We look for a crystal among 10 films that contain selenium with a surface energy of 0.144 J/m². A deviation of up to 0.008 J/m² is accepted. Each candidate is calculated separately with the chgnet package at the CHGNet 0.3.0 level. Earlier calculations give the mean nearest-neighbour distance of each candidate. The table below lists them.

```
candidate,crystal structure,film,mean nearest-neighbour distance (Å)
SnSe(110),rock salt,4.2 Å,2.7926
SnPbTeSe(11-20),R3m,8.8 Å,2.8478
Mg5Te3Se2(100),C2/m,18.3 Å,2.7785
PdSe2(010),Pa-3,9.5 Å,2.4866
GaCuSe2(110),I-42d,4.0 Å,2.3516
Zn4CdSe5(100),I-4m2,4.0 Å,2.4160
InCuSe2(110),I-42d,4.2 Å,2.4148
MgZnSe2(10-10),P6_3mc,3.6 Å,2.4343
CrSe(10-10),NiAs type,9.8 Å,2.6155
Cs2Se(001),Pnma,5.3 Å,3.4958
```

The choice is guided by earlier results for films that contain selenium. They show that a larger mean nearest-neighbour distance mostly comes with a lower surface energy.

The search begins with MgZnSe2(10-10), which gives 0.247 J/m². This is too high. So we pick a crystal with a larger mean nearest-neighbour distance: SnSe(110), at 2.7926 Å. It gives 0.098 J/m². From a linear estimate, the target sits at a mean nearest-neighbour distance of about 2.6820 Å. CrSe(10-10) (2.6155 Å) is the closest candidate left. We get 0.276 J/m². A straight line through the last two points hits the target near a mean nearest-neighbour distance of 2.7468 Å. The best remaining match is Mg5Te3Se2(100), at 2.7785 Å. Its result is 0.145 J/m². This crystal matches the target within the tolerance. The search is done.